Task: find which of 11 crystals that contain phosphorus has a Debye temperature of 581 K, within 10 K. The Debye temperature is calculated for one candidate at a time, with r2SCAN in the unnamed code. Earlier runs already give the mean nearest-neighbour distance for all candidates. See the table.

```
candidate     structure  mean nearest-neighbour distance (Å)
Ga6Sb2AsP3           C2                               2.4365
CuAgSi4P6            Cm                               2.2502
AlGaPN           P222_1                               2.0677
TiSnP2N6           Imm2                               1.7101
BPO4                I-4                               1.4742
WPN                P3m1                               1.8370
Ga6SbAs2P3           C2                               2.4124
GaIn3As2P2         Amm2                               2.5041
GaInAsP      I2_12_12_1                               2.4470
AlGaIn2AsP3          Cm                               2.4401
Ga3As2P           I-4m2                               2.4131
```

Earlier results on crystals that contain phosphorus are used here. In that group, the Debye temperature is mostly lower where the mean nearest-neighbour distance is larger.

1. First candidate: CuAgSi4P6. Its Debye temperature is 488 K.
2. Too low. We choose AlGaPN, with a smaller mean nearest-neighbour distance of 2.0677 Å. It gives 583 K.

This is the crystal that was looked for. The search ends after two runs.